## Finding the biaxial strain in the (001) plane that gives Nb2SiC (P4/mmm) a chosen in-plane stress

At what biaxial strain in the (001) plane does the in-plane stress of Nb2SiC (P4/mmm) come to 4.19 GPa, give or take 1.00 GPa? This search answers the question with PBE calculations run in Quantum ESPRESSO 7.5. Runs are available at -2, -1, +1 and +2 % and at no other settings.

Starting at -1 %, we get a result of -5.15 GPa. The value obtained so far is too low. Since more stretching needs more tensile stress, the next run uses +2 %, which gives 8.74 GPa. Fitting a straight line through the last two runs, we expect the target near +1.0 %. The closest setting available is +1 %, and there the result is 4.63 GPa. The result is close enough to the target of 4.19 GPa, and no further runs are needed.